Adjusting the biaxial strain in the (010) plane to obtain a given in-plane stress in FeB2 (Pnma)

To find the biaxial strain in the (010) plane for which the in-plane stress of FeB2 (Pnma) is 6.5 GPa (within 1.0 GPa), I ran a series of r2SCAN calculations in VASP 6.6.1. Only -2, -1, +1 and +2 % can be used as settings.

A first run at −2 % results in −15.6 GPa. The value so far is too low. Since more stretching needs more tensile stress, I moved to +1 %, which gave 6.9 GPa.

This falls within the tolerance, which ends the search after two runs. An interpolation between the runs places exactly 6.5 GPa at about +0.95 %.